Using PBEsol+D3(BJ) in GPAW with local orbitals, we calculate the band gap of 9 crystals that contain selenium one at a time until one lies within 0.04 eV of 0.85 eV. The crystal structures were relaxed with PBE+D3(BJ) before these calculations.

The mean atomic mass needs no new calculation. Its values for all candidates are:

| candidate | structure | mean atomic mass (u) |
|---|---|---|
| GaInSe2 | P-3m1 | 85.62 |
| CuSe | P6_3/mmc | 71.26 |
| CuSe | P4/nmm | 71.26 |
| SeO2 | Pmc2_1 | 36.99 |
| Sn2SeS3 | Cm | 68.76 |
| Ga2SeS | P3m1 | 62.62 |
| CuSe | wurtzite | 71.26 |
| InSe | P6_3/mmc | 96.90 |
| CuSe | NiAs type | 71.26 |

Among crystals that contain selenium, a higher mean atomic mass has mostly gone with a smaller band gap in earlier results. The search uses this to choose candidates.

We start with Ga2SeS and obtain a band gap of 1.04 eV. The result exceeds the target. We pick a crystal with a higher mean atomic mass, Sn2SeS3 at 68.76 u, and obtain 0.87 eV. With this result the target of 0.85 eV is met, and the search among the crystals is complete.